# Selecting films that contain strontium by work function

Which of 12 films that contain strontium has a work function of 3.67 eV, within 0.07 eV? Candidates are calculated one after another with PBE in GPAW. Each candidate's mean nearest-neighbour distance, taken from earlier calculations, is shown in the following table.

```
candidate            crystal structure                     film  mean nearest-neighbour distance (Å)
Sr2Ca3Al5Si5(11-20)                  –  10 Å, Sr at the surface                                 2.70
SrFe2As2(100)                   I4/mmm                    6.0 Å                                 2.51
SrCaSi4(11-20)                       –   8 Å, Sr at the surface                                 2.65
SrSi2(001)                      P4_332                    4.9 Å                                 2.63
SrCo2As2(101)                   I4/mmm                   11.3 Å                                 2.46
SrGe2(11-20)                 CdI2 type                    6.3 Å                                 2.85
Sr2ZnPdSi6(010)                     Cm                    8.8 Å                                 2.60
SrNi2As2(101)                   I4/mmm                    7.7 Å                                 2.47
SrB6(110)                        Pm-3m                    8.9 Å                                 1.87
Sr2LaTaAs4(100)                   C2/m                   21.4 Å                                 2.82
SrCa(110)                       P4/mmm                   17.3 Å                                 4.01
SrMnPbO4(001)                        –  12 Å, Pb at the surface                                 2.11
```

Within films that contain strontium, earlier results link a larger mean nearest-neighbour distance to a smaller work function in most cases, which guides the choice of candidates.

1. SrCaSi4(11-20) comes first. Its work function is 3.29 eV.
2. With the result too low, SrCo2As2(101) is chosen for its smaller mean nearest-neighbour distance of 2.46 Å. It returns 4.21 eV.
3. From a linear estimate the target lies near a mean nearest-neighbour distance of 2.57 Å. Among the candidates left, Sr2ZnPdSi6(010) at 2.60 Å is closest. It returns 3.59 eV.
4. Since the result falls short of the target, SrFe2As2(100) follows, its mean nearest-neighbour distance being smaller at 2.51 Å. The result is 3.65 eV.

The search ends here, since this crystal meets the target of 3.67 eV.